The lattice parameter a of SiGe3O8 (Pmmm) as a function of share of Ge replaced by Sn: locating a target value

At which share of Ge replaced by Sn does SiGe3O8 (Pmmm) reach a lattice parameter a of 2.9436 Å, within 0.0100 Å? We determine this by PBE calculations with VASP. For this question, only the settings 0, 33.3, 66.7 and 100 % are open to us in the runs.

Run 1 is made at 66.7 %. Result: 3.0348 Å. This is too high, and one point alone does not tell us which way to move. The second run, at 0 %, gives 2.8540 Å. From a linear estimate through the two most recent runs, the target should lie at about 33 %. The next run is at 33.3 %, the nearest available setting, and gives 2.9414 Å. The target is reached within the tolerance after three runs, and the search is complete.